The question here is which of 14 crystals of four elements has a bulk modulus of 20.8 GPa, within 5.0 GPa. We calculate the bulk modulus for one candidate at a time with PET-OMat-S in UPET 0.3.1. For each candidate, the volume per atom is already known from earlier calculations:

| candidate | structure | volume per atom (Å³) |
|---|---|---|
| CsRbCa2Cl6 | P4/mmm | 32.322 |
| LiGa2CuTe4 | I-42m | 29.133 |
| Co6Pd2Si7Ge | Pm | 12.761 |
| GaCuHg2S4 | I-4 | 22.667 |
| GaInBiSb | R3m | 35.165 |
| La2VMnO6 | R-3 | 12.780 |
| Zr2PtSnS8 | C2/c | 23.116 |
| FeRuSb2O6 | R3 | 13.294 |
| Ga3AsPN | P3m1 | 18.619 |
| Mg3ZnSe3S | R3m | 25.136 |
| GaBPN | P3m1 | 12.047 |
| Al2Ga7InAs10 | Pm | 24.325 |
| HfTiTa2Si4 | Pmmm | 16.024 |
| GaAgHg2Se4 | I-42m | 28.247 |

For crystals of four elements, earlier results suggest that the volume per atom and the bulk modulus tend to move in opposite directions: a larger volume per atom mostly means a lower bulk modulus. That guides which candidate to try.

First up is FeRuSb2O6, with a bulk modulus of 49.2 GPa. That is too high, so we pick a crystal with a larger volume per atom next: Ga3AsPN, whose volume per atom is 18.619 Å³. It gives 80.2 GPa. The result for Ga3AsPN went the wrong way, so the volume per atom alone does not decide it. We continue with the search. To bring the value down, we choose a crystal with a larger volume per atom, namely LiGa2CuTe4 (29.133 Å³). The result is 37.1 GPa. A linear estimate from the last two results points to a volume per atom of roughly 33.109 Å³. The closest remaining candidate is CsRbCa2Cl6, at 32.322 Å³, which gives 23.9 GPa. This is close enough to the target of 20.8 GPa, so the search ends with this crystal after four runs.